Picking from crystals of space group Pm by volume per atom

Goal: which of 8 crystals of space group Pm has a volume per atom of 13.01 Å³, within 0.60 Å³? Volume per atom calculated one candidate at a time, with PBEsol in VASP 6.6.1.

Mean atomic mass is already known for every candidate. Listed below.

| candidate | mean atomic mass (u) |
|---|---|
| HfSi4GeN8 | 34 |
| AlGa3PN3 | 39 |
| Al3In3Sb5P | 89 |
| In6AsP5 | 77 |
| HfTiVWO8 | 49 |
| NiAuPd2Si4 | 73 |
| Zr3VRuMoSi3 | 67 |
| Cd4Se3S | 90 |

For crystals of space group Pm, a higher mean atomic mass mostly goes with a larger volume per atom. That is from earlier results. We use it to pick the next candidate. Started with Zr3VRuMoSi3. Got 15.99 Å³. Over target, so lower mean atomic mass next. Candidate HfTiVWO8, mean atomic mass 49 u. Result: 17.87 Å³. HfTiVWO8 breaks the trend. Cannot rely on mean atomic mass alone. Search goes on. Over target, so lower mean atomic mass next. Candidate HfSi4GeN8, mean atomic mass 34 u. Result: 11.75 Å³. Linear estimate for mean atomic mass: 37 u. AlGa3PN3 is closest among those left, with 39 u. Value 13.16 Å³. So this crystal meets the target of 13.01 Å³. Search finished after four runs.